Among 13 crystals that contain gallium, a crystal with a band gap of 0.39 eV, within 0.06 eV, was sought. Candidates were calculated one after another with WC in FLEUR. The structures used here had previously been relaxed with PBEsol.

The search made use of the mean atomic mass, known for every candidate, as listed in the following table.

\begin{tabular}{lrr}
\hline
candidate & structure & mean atomic mass (u) \\
\hline
TaGa2 & P6/mmm & 106.80 \\
Sc4GaN5 & R-3m & 31.96 \\
GaIn2Cu3O6 & P-3m1 & 48.83 \\
Ga3AlAs4 & Pmm2 & 66.98 \\
AlGa2P3 & P3m1 & 43.23 \\
GaNi3 & Cu3Au type & 61.45 \\
Mn3Ga & Cu3Au type & 58.63 \\
AlGaB2N4 & Amm2 & 21.79 \\
GaIn & R-3m & 92.27 \\
Y6ScGaN8 & C2/m & 47.51 \\
GaNi2Sb & Pmn2\_1 & 77.22 \\
GaInSb2 & P3m1 & 107.02 \\
YGaN2 & R3m & 46.66 \\
\hline
\end{tabular}

In selecting candidates, I relied on the trend found earlier for crystals that contain gallium: those with a higher mean atomic mass mostly showed a smaller band gap. The search began with TaGa2, which gave 0.00 eV. The value fell short of the target, and GaIn, whose mean atomic mass of 92.27 u was lower, was calculated next. It gave 0.00 eV. To bring the value up, the search moved to a lower mean atomic mass: GaNi2Sb, with 77.22 u, gave 0.00 eV. This was too low, so a crystal with a lower mean atomic mass was tried next: GaNi3, with a mean atomic mass of 61.45 u. It gave 0.00 eV. Since the result was too low, the next candidate was chosen with a lower mean atomic mass. This was GaIn2Cu3O6 (48.83 u), which gave 0.38 eV. This crystal met the target within the tolerance, which concluded the search after five runs.